Setting the electronic permittivity of LiCl (rock salt) by means of biaxial strain in the (110) plane

The electronic permittivity of LiCl (rock salt) depends on the biaxial strain in the (110) plane. The aim is a value of 2.745, within 0.004. The runs use r2SCAN in the unnamed plane-wave code. Calculations are available only at 0, +1.5, +3 and +4.5 %.

A first calculation at 0 % yields 2.827. A value that is too high came from the first run. That run used a setting at the end of the range. The remaining candidates all lie on one side. +1.5 % comes next. The result is 2.799.

A linear estimate from the last two runs puts the target near +4.4 %. The closest setting that can be used is +4.5 %. The run there gives 2.745. This value is close enough to the target. The search is complete.